For LiICl2 (R-3m), we look for the pressure that gives a volume per atom of 24.46 Å³ within 0.30 Å³. The volume per atom is calculated with PBE+D3(BJ), using GPAW. Runs can be done at 0, 1.5, 3 and 4.5 GPa, and at no other setting.

Starting at 0 GPa, the calculation gives 31.01 Å³. At this point the result is too high. It is known that pressure lowers the volume per atom. Applying this, the next setting is 1.5 GPa, and the run gives 27.57 Å³. A linear estimate from the last two runs puts the target near 2.9 GPa. We use the closest available setting, 3 GPa. It gives 25.70 Å³. The linear estimate from the last two runs is about 4.0 GPa. At 4.5 GPa, the nearest available setting, the result is 24.40 Å³. No further runs are needed, because this value is within the tolerance. In total, the search took four runs.